Sought is a crystal among 9 crystals that contain germanium whose density is 9.70 g/cm³ (within 0.20 g/cm³). Candidates are calculated one after the other with r2SCAN, using the unnamed code. Known values of mean atomic mass for all candidates are given in the following table.

| candidate | mean atomic mass (u) |
|---|---|
| TiGe (zinc blende) | 60 |
| LaGaGe (I4_1md) | 94 |
| TiNbSi3Ge (C2) | 50 |
| Sr3GeSe (P3m1) | 83 |
| K2Ag2GeSe4 (Fddd) | 76 |
| ZrTaGe2 (R-3m) | 104 |
| NaZnGe (P4/nmm) | 54 |
| Re2SiGe (P2_1) | 118 |
| SiGe (Amm2) | 50 |

The candidates were chosen with the help of a trend seen in earlier results for crystals that contain germanium: where the mean atomic mass is higher, the density is mostly higher as well. The search is started with Re2SiGe. Its density is found to be 13.90 g/cm³. The result is above the target. Sr3GeSe, whose mean atomic mass is lower (83 u), is calculated next, and 3.94 g/cm³ is obtained. Fitting a straight line to the last two results gives a mean atomic mass of about 103 u. So ZrTaGe2 is next, at 104 u. Its result is 9.09 g/cm³. Search outcome: no match. According to the guiding rule and the values computed so far, the wanted crystal should have a mean atomic mass in the range 104 u to 118 u. No candidate left untested falls within this range. The closest value, 9.09 g/cm³, was given by ZrTaGe2.